### Tuning the change in volume per atom of GaN (wurtzite) by pressure

Exercise: at which pressure does the change in volume per atom of GaN (wurtzite) reach -5.31 %, within 0.20 %? Calculations with r2SCAN in VASP 6.6.1 answer this. Only the settings 3, 6, 9 and 12 GPa can be used for runs.

A first run at 3 GPa yields -1.47 %. An end setting was used first and its value is too high. Only one side is left to search, and 6 GPa comes next, with -2.84 %.

By a straight line through the last two runs, the target lies at about 11.4 GPa. Running 12 GPa, the closest available, yields -5.32 %. This is within the tolerance, and the search stops here, after three runs.